One candidate at a time, PBE calculations in the unnamed plane-wave code give the formation energy of 17 crystals that contain zirconium, until one reaches -2.688 eV/atom within 0.100 eV/atom.

For each candidate, the mean nearest-neighbour distance is already known from earlier calculations:

| candidate | mean nearest-neighbour distance (Å) |
|---|---|
| Zr2TiO6 (Immm) | 2.137 |
| Sr2ZrSnO6 (Fm-3m) | 2.235 |
| Zr3Si3N8 (P-6) | 1.843 |
| ZrIn3N4 (Pm-3m) | 2.362 |
| ZrW5N6 (P-31m) | 2.196 |
| ZrWN2O2 (Cm) | 1.960 |
| LiZrNbCu (Pmm2) | 2.639 |
| ZrHfO4 (R-3m) | 2.207 |
| ZrO2 (P2_1/c) | 2.094 |
| Zr2TaNbSi4 (Pmmm) | 2.647 |
| Ce2ZrZnO6 (Fm-3m) | 2.190 |
| ZrHfNbN3 (Imm2) | 2.237 |
| ZrNb2V2N5 (Imm2) | 2.107 |
| ZrPtS4 (Imma) | 2.458 |
| Zr2HfSiO8 (Cmmm) | 1.939 |
| ZrTi3O8 (Cmmm) | 1.975 |
| ZrSnPb2O6 (Fm-3m) | 2.242 |

The choice of candidate follows a trend from earlier results for crystals that contain zirconium: where the mean nearest-neighbour distance is larger, the formation energy is mostly higher as well. The first candidate is ZrO2, with a formation energy of -3.421 eV/atom. The result lies below the target. Next is Sr2ZrSnO6, whose mean nearest-neighbour distance of 2.235 Å is larger, and the calculation gives -2.723 eV/atom. That is within the tolerance, which ends the search with this crystal.